Searching crystals of space group Pm that contain arsenic for a given estimated Vickers hardness

One of 8 crystals of space group Pm that contain arsenic is to be found whose estimated Vickers hardness is 4.6 GPa, to within 0.1 GPa. r2SCAN calculations in VASP treat one candidate at a time. From earlier calculations, the candidates have the following formation energies:

| candidate | formation energy (eV/atom) |
|---|---|
| GaAl3As4 | −0.58 |
| Ga4AsP3 | −0.49 |
| Al4AsP3 | −0.71 |
| In4AsP3 | −0.37 |
| Al3GaSbAs3 | −0.48 |
| AlInSbAs | −0.33 |
| Al3GaAs2P2 | −0.63 |
| Al3GaSbAs2P | −0.47 |

For crystals of space group Pm that contain arsenic, a higher formation energy has mostly gone with a lower estimated Vickers hardness in earlier results, and the choice follows this.

The search starts with In4AsP3, which gives 4.9 GPa.

To lower the result, the next crystal has a higher formation energy: AlInSbAs, −0.33 eV/atom, giving 4.6 GPa.

This crystal meets the target 4.6 GPa, and the search ends.